The question considered here is which of 13 crystals that contain gallium reaches a Young's modulus of 105.7 GPa to within 6.0 GPa. Calculations in UPET with PET-OMAD-S address it, candidate by candidate.

For each candidate, the formation energy has been determined in previous calculations, as summarised in the table below.

```
candidate           formation energy (eV/atom)
Ga5In3Sb8 (Pm)                          -0.089
Ga2In2Sb3P (P-42m)                      -0.104
Ga5SbAs2P2 (I-4m2)                      -0.281
Sc3Ga2N5 (C2/m)                         -1.293
AlGa4P4N (R3m)                          -0.392
GaInP2 (P3m1)                           -0.266
Ga3AlAs4 (P-43m)                        -0.338
GaP (R-3m)                              -0.282
Ga2InSb2As (I-4m2)                      -0.126
GaCuS2 (I-42d)                          -0.617
Al5GaAs2P4 (Pm)                         -0.493
GaB2SbP2 (P3m1)                          0.022
Y6AlGaN8 (C2/m)                         -1.504
```

As earlier results for crystals that contain gallium show, those with a higher formation energy mostly have a lower Young's modulus, and this relationship informs the order in which candidates are examined.

Starting with AlGa4P4N, the calculated Young's modulus is 116.9 GPa. This value is too high, so a crystal with a higher formation energy is considered next: GaP, whose formation energy is -0.282 eV/atom. It gives 106.8 GPa. As this value is within the tolerance of the target, the search is concluded, and this crystal is the one sought.